A crystal with the wanted density of states near the Fermi level among films that contain hafnium

The question is which of 12 films that contain hafnium has a density of states near the Fermi level of 0.18 states/eV per atom, within 0.02 states/eV per atom. I calculate the density of states near the Fermi level with PBEsol in the unnamed plane-wave code, one candidate at a time. The table below lists the mean nearest-neighbour distance of each candidate from earlier calculations.

| candidate | crystal structure | film | mean nearest-neighbour distance (Å) |
|---|---|---|---|
| Hf2TiC3(110) | I4/mmm | 4.5 Å | 2.151 |
| Hf5Ge3Pb2Te5(100) | – | 10 Å, Pb at the surface | 2.858 |
| Hf5Ti2B14(10-11) | – | 15 Å, Ti at the surface | 1.999 |
| Zr3HfN4(100) | Imm2 | 6.3 Å | 2.133 |
| RaHf2(110) | – | 11 Å, Hf at the surface | 2.951 |
| ZrHfTa2NbC5(010) | Imm2 | 6.8 Å | 2.187 |
| HfWN2(11-20) | P-6m2 | 7.3 Å | 2.105 |
| ZrHfSi2(100) | Pmn2_1 | 3.8 Å | 2.555 |
| HfGeTe(100) | P4/nmm | 3.8 Å | 2.714 |
| HfTaC2(11-20) | R-3m | 4.8 Å | 2.174 |
| HfCd(110) | P4/nmm | 8.6 Å | 2.967 |
| Hf2AlN(11-20) | P6_3/mmc | 7.9 Å | 2.305 |

The choice follows a trend from earlier results for films that contain hafnium: a larger mean nearest-neighbour distance mostly comes with a higher density of states near the Fermi level.

The first candidate is Zr3HfN4(100), with a density of states near the Fermi level of 0.63 states/eV per atom. The value is too high. Next is Hf5Ti2B14(10-11), with a smaller mean nearest-neighbour distance of 1.999 Å, and it gives 0.20 states/eV per atom. This meets the target 0.18 states/eV per atom within the tolerance, and the search ends with this crystal.